I look among 14 silver-doped crystals for one with a change in volume per atom of 1.168 %, within 0.090 %. Each candidate is calculated separately with r2SCAN+D3(BJ) in the unnamed code. Here is the distance to the site's neighbours of each candidate, as known from previous calculations.

| candidate | crystal structure | defect | mean distance to neighbours (Å) |
|---|---|---|---|
| Zn2In2S5 | R3m | Ag-doped, cell of 36 atoms | 2.471 |
| GaSe | P-6m2 | Ag-doped, cell of 32 atoms | 2.521 |
| HgS | zinc blende | Ag-doped, cell of 54 atoms | 2.497 |
| ZnWO4 | P2/c | Ag-doped, cell of 24 atoms | 2.211 |
| LiTaO3 | R3c | Ag-doped, cell of 70 atoms | 2.007 |
| Cd2SnO4 | Pbam | Ag-doped, cell of 28 atoms | 2.369 |
| GaP | zinc blende | Ag-doped, cell of 54 atoms | 2.423 |
| ThAl2Au2 | P4/nmm | Ag-doped, cell of 30 atoms | 2.565 |
| ZrO2 | Pca2_1 | Ag-doped, cell of 24 atoms | 2.235 |
| Ba2MgGa7 | P-4m2 | Ag-doped, cell of 40 atoms | 2.649 |
| MgGeP2 | I-42d | Ag-doped, cell of 40 atoms | 2.482 |
| CdCu2SiS4 | Pmn2_1 | Ag-doped, cell of 32 atoms | 2.519 |
| Mg3Zn5O8 | Cm | Ag-doped, cell of 32 atoms | 2.199 |
| CuBS2 | I-42d | Ag-doped, cell of 40 atoms | 2.415 |

For silver-doped crystals, a larger distance to the site's neighbours has mostly gone with a smaller change in volume per atom in earlier results, and this guides my choice.

For Ag-doped CuBS2, the first candidate, I get a change in volume per atom of 1.511 %. Since the value is too high, I move to Ag-doped Zn2In2S5, whose distance to the site's neighbours is larger at 2.471 Å. The result is 1.134 %. It matches the target of 1.168 % within the tolerance, so this is the crystal I was looking for.